The search covers 12 crystals of space group Fm-3m that contain oxygen. The target is a lattice parameter a of 7.97 Å with a tolerance of 0.02 Å, and each candidate is calculated singly with PET-OMat-S in UPET. For each candidate the mean atomic mass is known in advance, as listed below.

```
candidate  mean atomic mass (u)
TiRePb2O6                    74
Ba2ZrSnO6                    58
BaSrTi2O6                    42
Y2MnFeO6                     38
KBaTa2O6                     63
Ba2ZnOsO6                    63
ZnWPb2O6                     76
NaLaZr2O6                    44
Sr2TaGaO6                    52
Li2NbVO6                     25
Ba2TaAlO6                    58
SrEuTi2O6                    43
```

Earlier work on crystals of space group Fm-3m that contain oxygen links the mean atomic mass to the lattice parameter a. Where the mean atomic mass is higher, the lattice parameter a is mostly larger as well. This guides the selection.

First, Li2NbVO6 is examined. Its lattice parameter a is 7.73 Å. The target lies above this value. The next crystal should have a higher mean atomic mass, and BaSrTi2O6, at 42 u, is chosen. Its result is 7.98 Å. This crystal is therefore the one sought, and the search ends.